# Finding the biaxial strain in the (0001) plane that gives WMoTe4 (P-6m2) a set volume per atom

We look for the biaxial strain in the (0001) plane that brings the volume per atom of WMoTe4 (P-6m2) to 26.83 Å³, to within 0.06 Å³, with optB88-vdW calculations run in SIESTA 5.4.2. You can run the calculation at 0, +1, +2 and +3 %, but at no other setting.

A first calculation at +2 % yields 27.67 Å³. The current result is too high. Because stretching a crystal usually gives it more volume, the step goes to +1 %. It gives 27.27 Å³. A straight line through the last two runs reaches the target near −0.1 %. The nearest available setting is 0 %, which gives 26.87 Å³. The result is close enough to 26.83 Å³, and the search ends here.